### Minimum direct gap of GaAlN2 (P3m1) as a function of biaxial strain in the (0001) plane

At which biaxial strain in the (0001) plane does the minimum direct gap of GaAlN2 (P3m1) reach 3.82 eV, to within 0.01 eV? Calculations with HSE06@PBE in GPAW 26.7.0 answer this. Crystal structures were relaxed with PBEsol before these calculations. The available settings are 0, +0.8, +1.6 and +2.4 %, and no others.

Starting at 0 %, the value comes out at 4.10 eV.

The first run used the setting at one end of the range, and its value was too high. Only settings on one side remain, so +0.8 % is next. It gives 4.05 eV.

Right direction, too short a step. At +1.6 %, further on, the value is 3.96 eV.

On a linear estimate the target lies at about +2.84 %. The nearest setting that can be used is +2.4 %. It gives 3.81 eV.

This lies close enough to the target of 3.82 eV, and the search stops after four runs.